For Sb2Te3 (R-3m), the biaxial strain in the (0001) plane is sought at which the volume per atom comes to 31.784 Å³, with a tolerance of 0.040 Å³. The runs are PBE+D3(BJ) calculations performed in VASP 6.6.1. Only the settings -1, 0, +1 and +2 % are accessible to the calculations.

The search begins at 0 %, where the value is 31.470 Å³.

The current value is too low. It is known that stretching a crystal usually gives it more volume. The search therefore moves to +1 %, which yields 31.757 Å³. This value meets the target of 31.784 Å³ within the tolerance, and no further run is needed.